**Lattice parameter a of Cs2SiF6 (Fm-3m) as a function of pressure**

The pressure required for Cs2SiF6 (Fm-3m) to have a lattice parameter a of 8.540 Å, within a tolerance of 0.040 Å, is found through a series of PBEsol calculations in Quantum ESPRESSO. Calculations are available only at the settings 0, 2.5, 5 and 10 GPa.

A first calculation at 0 GPa yields 8.839 Å. The value obtained so far is too high. Since pressure usually shortens the lattice parameters, the next run uses 5 GPa, which gives 8.362 Å. Following a straight line through the two latest results leads to about 3.1 GPa. The nearest setting, 2.5 GPa, produces 8.546 Å. With the result inside the tolerance, the search is complete after three runs.